## Finding the pressure at which HfTiO4 (P-4m2) reaches a chosen lattice parameter a

This part asks at which pressure the lattice parameter a of HfTiO4 (P-4m2) comes to 3.3979 Å, with a tolerance of 0.0020 Å. To answer this, calculations were run with LDA in VASP. It should be kept in mind that runs are possible only at 0, 3, 6, 9 and 12 GPa.

Starting at 0 GPa, the calculated value is 3.4431 Å. Because pressure usually shortens the lattice parameters, and the value at this point is too high, it makes sense to move to 3 GPa. This run gave 3.4314 Å. Drawing a straight line through the last two results puts the target at about 11.6 GPa. The closest available setting is 12 GPa, and there the value is 3.3992 Å. The result is within the tolerance, so the search is complete after three runs.